We seek, among 16 crystals of space group P-43m, a crystal whose Young's modulus equals 94.66 GPa to within 5.00 GPa, calculating the Young's modulus of each candidate in turn with Quantum ESPRESSO 7.5 using PBEsol. Earlier calculations provide the volume per atom for every candidate, as summarised below.

```
candidate,volume per atom (Å³)
Al4Sb3As,27.48
ZnCd3Se4,26.62
MgZn3Te4,29.26
Na3LiCl4,26.92
Ga4SbAs3,24.11
Na3CaBiSe4,31.27
Cd4Te3Se,32.75
In3BSb4,29.64
Sc4NiPd3Sb4,20.13
Na3LiBr4,32.02
Na3LiI4,40.64
Cd4SeS3,25.64
Sc4Ni3PdSb4,18.92
Hg4Te3Se,33.25
Rb4TiSe4,35.29
Ga3InSb4,29.94
```

Earlier results for crystals of space group P-43m show that those with a larger volume per atom mostly have a lower Young's modulus, and this trend guided the choice of candidates.

The search starts with In3BSb4, for which the calculation gives 62.58 GPa. The value lies below the target, which points to a candidate whose volume per atom is smaller. For Cd4SeS3, with 25.64 Å³, the result is 46.08 GPa. That Cd4SeS3 moves the result away from the target shows the limits of the rule of thumb, since the volume per atom is not all that counts. Since the target is undershot, the next candidate is Sc4NiPd3Sb4, whose volume per atom is smaller at 20.13 Å³, and it returns 144.00 GPa. On a linear estimate from the two latest results, the target corresponds to a volume per atom of roughly 22.91 Å³, so Ga4SbAs3 (24.11 Å³), the closest of those left, is calculated next and yields 96.16 GPa. This crystal is therefore the one that was sought, and the search ended there.